# Search for the strain along [100] under uniaxial stress that gives ZrTiSi2 (Pmn2_1) a target mean nearest-neighbour distance

The search concerns ZrTiSi2 (Pmn2_1): which strain along [100] under uniaxial stress gives a mean nearest-neighbour distance of 2.5329 Å, within 0.0020 Å? It is carried out with PET-OMat-S in UPET 0.3.1. Runs can be performed at the following settings only: -3, -1.5, 0, +1.5 and +3 %.

The search begins at 0 %, which gives 2.5436 Å.

So far the result is too high. It is known that stretching a crystal usually moves its atoms apart. The next setting was therefore -3 %, which gave 2.5235 Å.

A linear estimate from the last two runs puts the target near -1.6 %. The closest setting available is -1.5 %, which gives 2.5333 Å.

This result lies within the tolerance, so no further runs are needed. Total: three runs.